### Selecting a crystal from the crystals of space group P4/mmm by its volume per atom

Calculations with UPET 0.3.1 at the PET-MAD-S 1.6 level were carried out candidate by candidate to find which of 8 crystals of space group P4/mmm has a volume per atom of 19.3 Å³ within 0.8 Å³. For every candidate, the mean atomic mass was available beforehand and is given below.

| candidate | mean atomic mass (u) |
|---|---|
| Na4Cd2CS2 | 44 |
| CsSnIBr2 | 108 |
| AgSn | 113 |
| Cs2Sn2IBrCl4 | 85 |
| Na2CuBiF6 | 43 |
| Zn4Sb2S | 77 |
| HfTeF2 | 86 |
| SrPdO2 | 57 |

In earlier results for crystals of space group P4/mmm, crystals with a higher mean atomic mass mostly had a larger volume per atom as well, which guides the selection here. A first calculation for HfTeF2 gives 24.0 Å³. Being too high, this led us to a candidate with a lower mean atomic mass, namely Zn4Sb2S (77 u), for which the calculation gives 22.6 Å³. On a linear estimate from the two most recent results, the target corresponds to a mean atomic mass near 56 u. The closest remaining candidate is SrPdO2, at 57 u. Its result is 14.1 Å³. The search therefore concludes without finding a suitable crystal. According to the guiding rule and the values obtained so far, the mean atomic mass of the wanted crystal should lie between 57 u and 77 u, but every untried candidate lies outside this window. The nearest value, 22.6 Å³, was found for Zn4Sb2S.